Question: which share of P replaced by As gives AlIn5P6 (Pmm2) a mean nearest-neighbour distance of 2.521 Å, to within 0.006 Å? Runs with GPAW at the r2SCAN level settle it. The possible settings are 0, 33.3, 66.7, 83.3 and 100 %, and no others.

Starting at 66.7 %, we obtain 2.535 Å. The value is too high. With only one point, the direction is unclear, so we try 83.3 %, which gives 2.559 Å. The step went astray. At 0 %, on the other side, the result is 2.490 Å. A linear estimate from the last two runs puts the target at about 37 %, so we run the closest setting, 33.3 %, and get 2.505 Å. Between the neighbouring settings 33.3 % and 66.7 % the result passes 2.521 Å, but neither lies within tolerance. The best available is 66.7 %, giving 2.535 Å. A linear estimate places the target at about 51 %.